Among 12 films with (11-20) faces, one with an ionisation energy of 5.02 eV within 0.04 eV is sought. PBEsol calculations in Quantum ESPRESSO 7.5, one candidate at a time.

The band gap of the candidates, from earlier calculations:

| candidate | crystal structure | film | band gap (eV) |
|---|---|---|---|
| SiPbC2(11-20) | P3m1 | 6.8 Å | 0.25 |
| Ge(11-20) | P6_3/mmc | 6.0 Å, H-capped | 1.88 |
| Al2GaP3(11-20) | P3m1 | 9.7 Å | 0.88 |
| AlGa2P2N(11-20) | P3m1 | 5.5 Å | 0.55 |
| InGaZnO4(11-20) | R3m | 6.6 Å | 1.62 |
| In2B2AsP3(11-20) | – | 7 Å, As at the surface | 0.55 |
| InAlN2(11-20) | R3m | 8.2 Å | 0.81 |
| Hg3Te2Se(11-20) | P3m1 | 6.8 Å | 0.67 |
| Zn4TeSe2S(11-20) | P3m1 | 8.0 Å | 1.99 |
| InTlS2(11-20) | P6_3/mmc | 3.8 Å | 2.00 |
| Al2PN(11-20) | R3m | 3.4 Å | 2.64 |
| Ga4CdAs4S(11-20) | R3m | 8.0 Å | 1.21 |

In earlier results for films with (11-20) faces, band gaps and ionisation energies mostly rise together: a larger band gap usually means a higher ionisation energy. This guides the choice.

In2B2AsP3(11-20) first. Its ionisation energy comes out as 4.95 eV.

Below the target, so a larger band gap is tried next. Hg3Te2Se(11-20), at 0.67 eV, gives 5.00 eV.

Close enough to 5.02 eV, so this is the crystal sought.